**Share of Sb replaced by P as a control on the bulk modulus of GaSb (zinc blende)**

Our target is a bulk modulus of 50 GPa for GaSb (zinc blende), within 2 GPa. We vary the share of Sb replaced by P and calculate each setting with PBE in VASP. The answer has to come from a fixed set of settings, because runs are possible only at 0, 25, 50, 75 and 100 %.

Our first setting is 100 %. It gives 78 GPa. Our first choice is the setting at one end of the range, and the result is too high. Only one side is left to search. We continue with 75 %, which gives 65 GPa. A straight line through the last two runs reaches the target at about 46 %. The nearest available setting is 50 %, which gives 57 GPa. The last two runs, joined by a straight line, put the target at about 28 %. We take 25 % as the nearest setting and find 50 GPa. The result matches 50 GPa within the tolerance, which ends the search.